The task is to find the biaxial strain in the (0001) plane that brings the mean nearest-neighbour distance of MgWN2 (P6_3/mmc) to 2.1443 Å, within 0.0020 Å, with r2SCAN calculations in VASP. No settings other than -1, 0, +1 and +2 % were accessible to the calculations.

The initial run at 0 % yields 2.1330 Å. The result is too low, and because stretching a crystal usually moves its atoms apart, the search moves to +1 %, where the value is 2.1433 Å. This is close enough to the target, and two runs suffice.